Identifying a crystal among crystals that contain lanthanum with a required maximum zone-centre phonon frequency without LO shift

The aim is to find, among 14 crystals that contain lanthanum, a crystal whose maximum zone-centre phonon frequency without LO shift is 137.7 cm⁻¹ to within 30.0 cm⁻¹. Candidates are calculated one after another using PBEsol in VASP. For each candidate, the mean nearest-neighbour distance has already been calculated. These values are as follows.

\begin{tabular}{lrr}
\hline
candidate & structure & mean nearest-neighbour distance (Å) \\
\hline
CsLaCl4 & R-3m & 2.922 \\
LaIO & P4/nmm & 2.731 \\
LaFe2P2 & I4/mmm & 2.367 \\
LaYScAlO6 & R3 & 2.020 \\
LaNbO3 & cubic perovskite & 2.176 \\
La3YC & Pm-3m & 2.840 \\
LaAs & rock salt & 3.055 \\
La2ZnNiO6 & R-3 & 2.000 \\
LaTiAlSnO6 & F-43m & 2.061 \\
LaAlO3 & P6\_3/mmc & 1.965 \\
LaHg & CsCl type & 3.327 \\
CsLaTa2O6 & Fm-3m & 2.199 \\
NaLi2LaP2 & P-3m1 & 2.665 \\
Na3CaLaSe4 & P-43m & 2.842 \\
\hline
\end{tabular}

Among crystals that contain lanthanum, a larger mean nearest-neighbour distance has in earlier results mostly gone together with a lower maximum zone-centre phonon frequency without LO shift. The search makes use of this tendency. Calculation begins with La2ZnNiO6, which gives 644.9 cm⁻¹. Being too high, the last result points to a larger mean nearest-neighbour distance. La3YC, with 2.840 Å, is calculated next and gives 139.4 cm⁻¹. Since the value is sufficiently close to the target of 137.7 cm⁻¹, this is the crystal that was being looked for. The search required two runs.